The task here is to find the share of Co replaced by Pt that brings the density of states near the Fermi level of Co5Ru2Si2Ge2 (P3m1) to 0.781 states/eV per atom, with a tolerance of 0.030 states/eV per atom. The answer comes from calculations with optB86b-vdW using VASP. The crystal structures were relaxed beforehand with PBEsol, a different method from the one used for these values. Calculations are available only at the following settings: 0, 20, 60, 80 and 100 %.

The first run, at 80 %, gives 0.605 states/eV per atom. The value is too low. Since one run cannot tell us in which direction to move, we try a second setting, 100 %, and obtain 0.491 states/eV per atom. If we draw a straight line through the last two results, it meets the target near 49 %. We run at 60 %, the closest setting available, and obtain 0.767 states/eV per atom. That is close enough to 0.781 states/eV per atom, and the search stops after three runs.